This search seeks the share of Ba replaced by Sr for which BaZrO3 (cubic perovskite) has a lattice parameter a of 4.254 Å, with a tolerance of 0.003 Å. Each run is a MACE-MPA-0 calculation performed in MACE. Within this study, a crystal can be evaluated at 0, 33.3, 66.7 and 100 % only.

The initial setting is 66.7 %. This gives 4.217 Å.

The result lies below the target. To establish which way to proceed, the calculation is repeated at 33.3 %, with the result 4.237 Å.

According to a linear estimate based on the last two runs, the target should be met at about 5 %. At 0 %, the nearest setting that can be used, the result is 4.256 Å.

With this result inside the tolerance, the search is complete after three runs.

All runs of this study are tabulated below in the order of their execution.

| share replaced (%) | a (Å) |
|---|---|
| 66.7 | 4.217 |
| 33.3 | 4.237 |
| 0 | 4.256 |